This search finds the biaxial strain in the (0001) plane that brings the band gap of BN (P-6m2) to 6.662 eV, with a tolerance of 0.010 eV. All runs were done with r2SCAN0 in VASP 6.6.1. Before these calculations, all structures had been relaxed with rev-vdW-DF2. Only the settings -1.6, -0.8, 0, +0.8 and +1.6 % can be used here, so any value in between has to be judged from these runs.

Starting at 0 %, we obtain 6.761 eV. Since the value is too high and one run says nothing about direction, we add a run at +0.8 %, which yields 6.711 eV. A straight line through the last two runs reaches the target at about +1.58 %. The nearest available setting is +1.6 %, which gives 6.662 eV. This falls inside the tolerance, so no further runs are needed. In total the search took three runs.